Among 8 crystals that contain zinc, I look for one whose minimum direct gap is 1.6 eV within 0.1 eV. Each candidate gets its own LDA+SOC calculation in GPAW. For the structures, I used the result of a relaxation with PBEsol done before these runs.

The candidates and their known mean atomic mass are as follows.

```json
[
  {"candidate": "MgZnTeSe", "structure": "P3m1", "mean atomic mass (u)": 74},
  {"candidate": "CaZnTeSe", "structure": "P3m1", "mean atomic mass (u)": 78},
  {"candidate": "ZnBeTeSe", "structure": "P3m1", "mean atomic mass (u)": 70},
  {"candidate": "ZnS", "structure": "P6_3mc", "mean atomic mass (u)": 49},
  {"candidate": "ZnSe", "structure": "zinc blende", "mean atomic mass (u)": 72},
  {"candidate": "Zn3CdS4", "structure": "Pm", "mean atomic mass (u)": 55},
  {"candidate": "ZnCdTeSe", "structure": "P3m1", "mean atomic mass (u)": 96},
  {"candidate": "Zn3TeSe2", "structure": "I-4m2", "mean atomic mass (u)": 80}
]
```

For crystals that contain zinc, earlier results link a higher mean atomic mass to a lower value of minimum direct gap in most cases. I pick candidates with this in mind.

First I calculate ZnS and get 2.0 eV.

Too high, so I move to a higher mean atomic mass and pick Zn3CdS4 (55 u). The result is 1.5 eV.

The result lies within the tolerance, so this crystal is the one sought.